Question: which of 16 crystals of space group R-3 has a minimum direct gap of 3.686 eV, within 0.100 eV? The minimum direct gap is calculated for one candidate at a time with rev-vdW-DF2 in VASP. Known values of mean atomic mass for all candidates are given in the following table.

```
candidate,mean atomic mass (u)
ZnPTe3,96
SnAsSe3,86
HfSnO3,69
AgBiP2Se6,85
Sn2S3O12,31
GeSiO3,30
MgGeO3,29
CdPSe3,76
PbPTe3,124
MgSnO3,38
ZnSnO3,46
SnPS3,49
AsI3,114
CdSnP2S6,49
CdSnO3,56
CdPTe3,105
```

Within crystals of space group R-3, the mean atomic mass and the minimum direct gap have tended to move in opposite directions: those with a higher mean atomic mass mostly have a smaller minimum direct gap. This informs the choice.

Run 1: SnAsSe3, with 0.376 eV.

Since the result falls short, MgGeO3 is chosen for its lower mean atomic mass of 29 u. Result: 3.953 eV.

From the last two results, a linear estimate calls for a mean atomic mass of roughly 33 u. Next is Sn2S3O12, with 31 u, returning 2.798 eV.

The value is below target. A lower mean atomic mass should help, so GeSiO3 (mean atomic mass 30 u) was run next and gives 3.703 eV.

Since this crystal fits, the search stops after four runs.